Using r2SCAN+D3(BJ) in GPAW 26.7.0, the biaxial strain in its plane was adjusted from run to run to bring the band gap of Bi2Te2Se (single layer) to 0.978 eV, within 0.020 eV. The available settings are limited to 0, +0.8, +1.6 and +2.4 %.

Run 1 is at 0 % and gives 1.160 eV. The first run used a setting at one end of the available range, and its value was too high. Only settings on one side therefore remain, and the next is +1.6 %, which gives 1.024 eV. A straight line through the last two runs reaches the target at about +2.14 %. The nearest available setting is +2.4 %, which gives 0.941 eV. The settings +1.6 % and +2.4 % are adjacent, and their results bracket 0.978 eV. Neither is close enough, so no setting is accepted. The nearest result is 0.941 eV, from +2.4 %, and a straight line between the two points crosses the target at about +2.04 %.